**Matching a target effective hole mass within a set of crystals of four elements**

Target: an effective hole mass of 0.446 mₑ, within 0.100 mₑ, among 10 crystals of four elements. Each candidate is calculated in turn with r2SCAN in VASP. Relaxation of the structures was done earlier, with PBE, a different method. Earlier calculations give the following values of band gap for the candidates.

```
candidate          band gap (eV)
Li3SbAs2O6 (C2/m)          0.797
Sc2AsPO8 (I-4m2)           4.422
HfAl2PbO6 (R32)            2.750
ScNbSn2O6 (Amm2)           2.710
ScInCdO4 (Imma)            2.332
YSc2AlN4 (Cccm)            0.861
AlGaPN (Pmc2_1)            1.117
Al2Ga2As3N (C2)            0.733
Ga3In2AsP4 (Imm2)          1.088
Cs2BiAsO4 (C2)             2.636
```

Previous results for crystals of four elements indicate that a larger band gap mostly comes with a larger effective hole mass. Candidates were chosen with this in mind. First candidate: ScInCdO4. Result: 2.363 mₑ. To bring the result down, Al2Ga2As3N is calculated next, with a smaller band gap of 0.733 eV. It gives 0.200 mₑ. Linear estimate: a band gap of about 0.915 eV. Nearest remaining candidate: YSc2AlN4, at 0.861 eV. Result: 0.368 mₑ. The crystal sought has been found.